For ZnTe (zinc blende), the pressure is sought at which a mean nearest-neighbour distance of 2.6394 Å is obtained, with a tolerance of 0.0040 Å. All runs were carried out with PET-MAD-S 1.6 in UPET 0.3.1. Only the settings 0, 1, 2, 3 and 4 GPa could be sampled in the runs.

Starting at 0 GPa, the calculation yields 2.6460 Å. The last value was found to be too high. This points to the side of 1 GPa, because pressure usually brings the atoms closer together, and a value of 2.6284 Å was obtained with that setting. The search was ended without a match. Although 2.6394 Å lies between the results of 0 GPa and 1 GPa, adjacent in the set of available settings, both deviate by more than the tolerance. The nearest value, 2.6460 Å, was obtained with 0 GPa, and interpolation places the target at about 0.4 GPa.